The thickness of a film with (11-20) faces at which ZnBeO2 (P3m1) reaches a given minimum direct gap

Target: a minimum direct gap of 2.555 eV for ZnBeO2 (P3m1), within 0.010 eV. Variable: thickness of a film with (11-20) faces. Method: PW91 in SIESTA. Structures: relaxed first with PBE, a separate method. Only the following settings are available: 4.5, 5.9, 7.4 and 8.9 Å.

At 4.5 Å, the first run gives 2.813 eV. A value that is too high at an end setting leaves one direction open. The search takes that direction. 5.9 Å gives 2.712 eV.

Go further in the same direction. At 8.9 Å, the result is 2.556 eV. The result is close enough to the target 2.555 eV. No further run is needed.